## A search among crystals that contain cobalt for a given net spin moment per atom

The search covers 11 crystals that contain cobalt. The goal is a net spin moment per atom of 0.292 μB, within 0.060 μB. Each candidate is calculated in turn with optB88-vdW in SIESTA 5.4.2. The geometries come from an earlier relaxation with PBE. The table below gives the density of states near the Fermi level of each candidate, taken from earlier calculations.

| candidate | structure | DOS within 0.2 eV of the Fermi level (states/eV per atom) |
|---|---|---|
| Sc2CoMoO6 | C2/m | 0.60 |
| MnFeCo2 | Cmm2 | 1.38 |
| AlCoRuGe | P4mm | 0.41 |
| CoAg | R-3m | 1.12 |
| Co2RhRu | P4/mmm | 1.35 |
| MnCo2Pt | P4mm | 1.23 |
| CoCu | R-3m | 0.99 |
| Co3Ni4Cu | P2/m | 1.28 |
| CoIr | Pm | 1.38 |
| AlCo2Ag | P-6m2 | 1.24 |
| CoCu | P4/nmm | 0.87 |

For crystals that contain cobalt, earlier results link density of states near the Fermi level and net spin moment per atom. A higher density of states near the Fermi level usually comes with a larger net spin moment per atom. The next candidate is chosen on this basis.

1. The search starts with Co2RhRu, whose net spin moment per atom is 0.599 μB.
2. The result is above the target, so a crystal with a lower density of states near the Fermi level comes next. This is CoAg, with 1.12 states/eV per atom. Its result is 0.854 μB.
3. CoAg moved the result the wrong way despite its density of states near the Fermi level. The density of states near the Fermi level does not decide everything. The search continues. Since the result is too high, we move to Sc2CoMoO6, whose density of states near the Fermi level of 0.60 states/eV per atom is lower. Its result is 0.282 μB.

This crystal matches the target. The search ends after three runs.